At which biaxial strain in the (0001) plane does Ga4C3 (R-3m) have an in-plane stress of 6.3 GPa, within 0.7 GPa? Calculations with HSE06 in the unnamed plane-wave code provide the answer. We cannot choose the setting freely, because runs are possible only at -1.6, -0.8, +0.8 and +1.6 %.

At -0.8 %, the starting point, the result is -3.5 GPa.

As more stretching needs more tensile stress, and the present value is too low, the search moves towards +1.6 %. With this setting we obtain 6.3 GPa. This result is close enough to the target of 6.3 GPa, and the search stops after two runs.